**Finding a target bulk modulus among crystals that contain calcium**

Question: which of 10 crystals that contain calcium has a bulk modulus of 194 GPa, within 5 GPa? Bulk modulus was calculated one candidate at a time with r2SCAN in the unnamed plane-wave code. Each candidate already has a calculated formation energy from earlier work. These are the values:

| candidate | structure | formation energy (eV/atom) |
|---|---|---|
| CaSn3SeS3 | P4/mmm | −0.91 |
| CaLa2MnO6 | R-3 | −3.18 |
| BaSr2CaSb2O | I4mm | −1.81 |
| Ca3GeP | Pm-3m | −0.69 |
| Ca3TaO4 | Pm-3m | −2.55 |
| CaTiO3 | cubic perovskite | −3.38 |
| Ca6SiSnN2 | Fm-3m | −0.85 |
| Ca3GeN | Pm-3m | −0.86 |
| Ca2ScBiO6 | R-3 | −2.65 |
| CaWO4 | I4_1/a | −2.88 |

Among crystals that contain calcium, a higher formation energy has mostly gone with a lower bulk modulus in earlier results, so the search uses that.

1. I started with Ca6SiSnN2. Result: 60 GPa.
2. The result is too low. CaTiO3, whose formation energy is −3.38 eV/atom and so lower, gives 195 GPa.

This crystal meets the target within the tolerance. Total: two runs.